The goal is a density of 2.27 g/cm³ for Si (diamond), within 0.01 g/cm³, by adjusting the biaxial strain in the (111) plane. The runs below were done with PBEsol in CP2K. The set of settings is fixed at -2, -1, 0, +1 and +2 %, and runs outside that set are not possible.

Starting at 0 %, the calculation gives 2.30 g/cm³. So far the result is too high, and because stretching a crystal usually lowers its density, the search moves to +1 %. That run gives 2.27 g/cm³. This result is close enough to 2.27 g/cm³, and the search ends after two runs.